**A search of crystals that contain nitrogen for a given density**

Goal: a density of 3.650 g/cm³, within 0.300 g/cm³, among 14 crystals that contain nitrogen. Candidates are run singly with PET-OMat-S in UPET. Mean atomic mass is already known for each candidate:

```
candidate   structure  mean atomic mass (u)
Y2Al5BN8         P3m1                 27.22
Hf3W3CN5         P3m1                 97.42
ScAl2Ga3N6       P3m1                 32.68
Hf2VRu2N5      I4/mmm                 68.01
GaAlN2         Pmc2_1                 31.18
YAlN2           P-6m2                 35.98
V7WN8           P-3m1                 40.78
Li7Ag2N3         R-3m                 25.53
TaNO           P2_1/c                 70.32
Mo8N5           P-4m2                 64.43
Ti3NbN4        I4/mmm                 36.57
Hf3Ti5N4         Amm2                 69.24
TaV5N6          P-6m2                 43.31
NbCrSi4N6       P-3m1                 28.44
```

Earlier results for crystals that contain nitrogen show that those with a higher mean atomic mass mostly have a higher density. This guides the choice of the next candidate.

The first candidate is ScAl2Ga3N6, with a density of 4.580 g/cm³. To bring the value down, Y2Al5BN8 (mean atomic mass 27.22 u, so lower) is tried: 3.820 g/cm³. The result lies within the tolerance, so the search stops at this crystal.